# Finding the strain along [100] under uniaxial stress that gives BPO4 (I-4) its wanted volume per atom

At which strain along [100] under uniaxial stress does the volume per atom of BPO4 (I-4) reach 10.093 Å³, within 0.007 Å³? Calculations with PBE+D3(BJ) in SIESTA answer this. Only the settings -0.5, 0, +0.5 and +1 % are available for a run, and the search stays within them.

We start at 0 % and obtain 10.133 Å³. At this point the value is too high. The next run uses -0.5 %, because stretching a crystal usually gives it more volume, and it gives 10.088 Å³. With this value inside the tolerance, no further run is needed. The runs suggest, by interpolation, that exactly 10.093 Å³ lies at about -0.444 %.